In this protocol the share of Cd replaced by Mg is varied until the effective electron mass of CdSe (zinc blende), calculated with HSE06 in the unnamed plane-wave code, matches 0.194 mₑ within 0.003 mₑ. Runs are available at 0, 25, 50, 75 and 100 % and at no other setting.

Starting at 100 %, we obtain 0.204 mₑ. With the first run placed at the outermost setting and its result above the target, every remaining candidate lies on one side. The next step is 75 %, and it gives 0.187 mₑ. Between the neighbouring settings 75 % and 100 % the result passes the target of 0.194 mₑ, but neither lies within the tolerance, so no setting is found. The nearest is 75 %, which gives 0.187 mₑ. A linear interpolation between the two results reaches the target at roughly 85 %.